**Target maximum zone-centre phonon frequency without LO shift: a search through crystals that contain gallium**

Goal: among 10 crystals that contain gallium, a crystal with a maximum zone-centre phonon frequency without LO shift of 611.0 cm⁻¹ (within 20.0 cm⁻¹). Each candidate was run singly with PET-OMat-S in UPET 0.3.1. The mean nearest-neighbour distance of each candidate was already known from earlier calculations:

\begin{tabular}{lrr}
\hline
candidate & structure & mean nearest-neighbour distance (Å) \\
\hline
Zn3Ga2Ag3 & Pmm2 & 2.78 \\
AlGaNiPd & P4mm & 2.55 \\
Ga3InSb4 & P3m1 & 2.72 \\
GaIn3As4 & R3m & 2.61 \\
GaCuRe2 & P4/mmm & 2.60 \\
GaPt2Bi & Pmmn & 2.64 \\
AlGa2BAs4 & R3m & 2.33 \\
ScAl4GaN6 & Cm & 1.92 \\
GaAu3 & Cu3Au type & 2.93 \\
GaRu3 & I4/mmm & 2.65 \\
\hline
\end{tabular}

Earlier results for crystals that contain gallium showed that those with a larger mean nearest-neighbour distance mostly had a lower maximum zone-centre phonon frequency without LO shift. This guided the choice of candidates. Started with GaPt2Bi, which gave 194.0 cm⁻¹. Below target, so the search went to ScAl4GaN6, whose mean nearest-neighbour distance of 1.92 Å is smaller. Result: 729.8 cm⁻¹. Too high, so a crystal with a larger mean nearest-neighbour distance was taken next: AlGa2BAs4 (mean nearest-neighbour distance 2.33 Å). It gave 613.5 cm⁻¹. Its result lay within the tolerance, so this was the crystal looked for. The search ended after three runs.